We search 10 crystals that contain strontium for one with a formation energy of -0.69 eV/atom, give or take 0.10 eV/atom, running r2SCAN in VASP 6.6.1 for one candidate at a time. Earlier calculations give the mean nearest-neighbour distance for each candidate, listed in the table below.

| candidate | structure | mean nearest-neighbour distance (Å) |
|---|---|---|
| SrBi | Cmcm | 3.4355 |
| Ba2Sr2ZrHf3O12 | P-1 | 2.2028 |
| SrSnP | P4/nmm | 2.6603 |
| SrHBr | P4/nmm | 2.7502 |
| BaSrHfTiO6 | P4/mmm | 2.1616 |
| CsSr4 | R-3m | 4.3320 |
| SrSeS | Cmme | 2.5383 |
| Sr4Sb2O | I4/mmm | 2.8609 |
| Sr2HfFeO6 | Fm-3m | 2.0747 |
| SrZn2P2 | P-3m1 | 2.5723 |

The choice follows a trend from earlier results: in crystals that contain strontium, the mean nearest-neighbour distance and formation energy mostly rise together, so a larger mean nearest-neighbour distance points to a higher formation energy. Starting candidate Sr4Sb2O. Result: -1.83 eV/atom. The result lies below the target. Next is SrBi, whose mean nearest-neighbour distance is larger (3.4355 Å), and it yields -0.86 eV/atom. Below target, so a larger mean nearest-neighbour distance is next: CsSr4 (4.3320 Å) gives 0.07 eV/atom. The search stops here after three runs. The results so far and the search rule put the wanted mean nearest-neighbour distance between 3.4355 Å and 4.3320 Å, but none of the untried candidates falls in that range. The closest result is -0.86 eV/atom for SrBi.